Using PBE in VASP 6.6.1, we calculate the volume per atom of 12 crystals of space group Pbam one at a time until we find one that reaches 24.30 Å³ within 0.30 Å³. As a guide, the following table gives the known mean atomic mass of each candidate.

```
candidate,mean atomic mass (u)
Ho2Sc2Co7Si2,68.34
YVB3C,30.71
ScNiB4,24.48
ErNiSi4,56.38
ScMnB3C,24.06
Ca2PbO4,50.19
ErFeB4,44.39
YMnB4,31.18
ErCoB4,44.91
Ho3Ni4Bi8,160.09
Zr2MnB10,26.58
Li2Fe3B2,29.00
```

Earlier results for crystals of space group Pbam show that those with a higher mean atomic mass mostly have a larger volume per atom, and this guides our choice among the candidates.

We start with YVB3C, whose volume per atom comes out as 9.64 Å³.

As the last result is too low, we pick Ho3Ni4Bi8, whose mean atomic mass of 160.09 u is higher, and find 24.23 Å³.

The result lies close enough to the target of 24.30 Å³, and this crystal is therefore the one sought.